Which biaxial strain in the (010) plane brings the mean nearest-neighbour distance of In3Ag3SnSb (Pm) to 2.849 Å, within 0.002 Å? Calculations with r2SCAN in VASP can answer this. No settings other than -2.4, -1.2, 0, +1.2 and +2.4 % can be used for the runs.

At 0 %, the calculation gives 2.831 Å.

At this point the result is too low. It is known that stretching a crystal usually moves its atoms apart, so the search moves to +1.2 %. This gives 2.840 Å.

Drawing a straight line through the two most recent points puts the target near +2.4 %, so the next run is at +2.4 %, the closest setting available, and it yields 2.848 Å.

This agrees with 2.849 Å within the tolerance, so no further runs are needed.